**Which of the crystals of space group Pm-3m has the wanted density of states near the Fermi level**

Search over 10 crystals of space group Pm-3m. Target density of states near the Fermi level: 0.27 states/eV per atom within 0.03 states/eV per atom. Each candidate is a separate PBE calculation in Quantum ESPRESSO 7.5. Geometry relaxation was done separately, using PBEsol.

The mean atomic mass is already known for every candidate:

| candidate | mean atomic mass (u) |
|---|---|
| AlFe3Ge | 53.4 |
| Mn3GaN | 49.7 |
| Hf4CN3 | 96.0 |
| HfNb3N4 | 64.2 |
| ZrNb3N4 | 53.2 |
| AlFe3C | 41.3 |
| Fe3PdN | 57.6 |
| Cr4CN3 | 32.8 |
| TiTa3C4 | 79.8 |
| TiNb3N4 | 47.8 |

Guide for this search: among crystals of space group Pm-3m, those with a higher mean atomic mass mostly have a lower density of states near the Fermi level. This comes from earlier results.

AlFe3Ge is calculated first. It gives 1.09 states/eV per atom.

That is too high. Next comes a crystal with a higher mean atomic mass: Hf4CN3, at 96.0 u. It gives 0.26 states/eV per atom.

The target was 0.27 states/eV per atom. This crystal meets it. No further candidates are needed.